At which biaxial strain in the (0001) plane does the minimum direct gap of Si7Ge (R3m) reach 1.27 eV, within 0.04 eV? This is determined here through LDA calculations in VASP 6.6.1. Results can be obtained at -2, -1, 0, +1 and +2 %. Intermediate or additional settings are not available.

Starting at +1 %, the value obtained is 1.01 eV. Since the value is too low and the direction is not yet known, 0 % is tried next. The result is 1.28 eV. With this result inside the tolerance, the search stops.